This search seeks the share of In replaced by Al for which GaIn3AsP3 (Cm) has a volume per atom of 23.677 Å³, with a tolerance of 0.200 Å³. Each run is an r2SCAN calculation performed in the unnamed plane-wave code. Calculations are available only at the following settings: 0, 33.3, 50, 83.3 and 100 %.

The search begins at 83.3 %, where the result is 21.661 Å³. As the result falls short of the target and its dependence on the setting is not yet known, a second point is taken at 33.3 %, which gives 23.583 Å³. This value satisfies the tolerance, and the search therefore ends.